The task is to find the pressure at which Ca2ZrTiO6 (P4/mmm) has a lattice parameter c of 7.812 Å, within 0.006 Å. The runs use rigid-ion Morse in LAMMPS. The set of possible settings is fixed. It consists of 0, 3, 6 and 9 GPa.

Start at 0 GPa. Result: 7.850 Å. Because pressure usually shortens the lattice parameters and the current value is too high, the next setting to try is 3 GPa. This yields 7.808 Å. This lies within the tolerance. The search ends.